## Finding the pressure that gives PtWS4 (P2/m) its wanted lattice parameter c

Which pressure gives PtWS4 (P2/m) a lattice parameter c of 6.185 Å, within 0.001 Å, is the question here, and calculations with r2SCAN+rVV10 in VASP settle it. We restrict the runs to 0, 0.5, 1 and 1.5 GPa, and no intermediate settings are computed.

At 0 GPa, the first calculation yields 6.188 Å. The value so far is too high. Since pressure usually shortens the lattice parameters, the search moves to 0.5 GPa, which gives 6.185 Å. The value now falls within the tolerance, which ends the search after two runs.